For TiMnO3 (R3c), the pressure is changed until the mean nearest-neighbour distance is 1.9187 Å, within 0.0007 Å. All runs are done with PBEsol in GPAW 26.7.0. Only the values 0, 2.5, 5, 7.5 and 10 GPa can be sampled in the calculations.

The first run, at 5 GPa, gives 1.9116 Å. The last value was too low. It is known that pressure usually brings the atoms closer together. This points to 0 GPa as the next setting. The run gave 1.9185 Å. This result lies close enough to the target of 1.9187 Å. The search stops after two runs.